**Strain along [1-100] under uniaxial stress needed for a given mean nearest-neighbour distance in SiC (P3m1)**

Search over strain along [1-100] under uniaxial stress for SiC (P3m1). Target mean nearest-neighbour distance: 1.792 Å ± 0.001 Å. Method PBEsol, program VASP. We can compute at -2, -1, 0, +1 and +2 %, and at no setting in between.

The starting run, at −2 %, yields 1.785 Å. As stretching a crystal usually moves its atoms apart, a value that is too low calls for a step toward 0 %. That run gives 1.797 Å. The last two runs put the target at about −0.8 % on a straight line. The closest setting, −1 %, gives 1.792 Å. This result is close enough to 1.792 Å, and the search ends.